We seek the thickness of a film with (11-20) faces at which MgZnSeS (P3m1) attains a band gap of 3.183 eV to within 0.020 eV, determining it through r2SCAN calculations in VASP. It should be kept in mind that the available settings are limited to 4, 6, 8 and 10 Å.

The search begins at 4 Å, where the result is 3.545 eV. A value that is too high at the very end of the range leaves only the settings on one side to be tried, and the search accordingly moved to 6 Å, where the result was 3.224 eV. Since the change so far is in the right sense but too small, the calculation is repeated further along at 10 Å and yields 3.063 eV. The values at 6 Å and 10 Å fall on either side of the target, which leads to a calculation at 8 Å between them, with the result 3.183 eV. The result is therefore close enough to the target, and the search concluded after four runs.